At what strain along [001] under uniaxial stress does the volume per atom of LaCu2Sn2 (P4/nmm) come to 21.810 Å³, within 0.020 Å³? This is answered by calculations with r2SCAN, carried out in VASP 6.6.1. The data set contains runs for 0, +1.5, +3 and +4.5 %, and for no other settings.

The first setting tried is 0 %, and the result is 21.479 Å³. The value so far is too low. Since stretching a crystal usually gives it more volume, the next run uses +3 %, which gives 21.684 Å³. From a straight line through the last two points, the target lies at about +4.8 %. The run at +4.5 %, which is closest to that, gives 21.797 Å³. This is within the tolerance, and the search ends after three runs.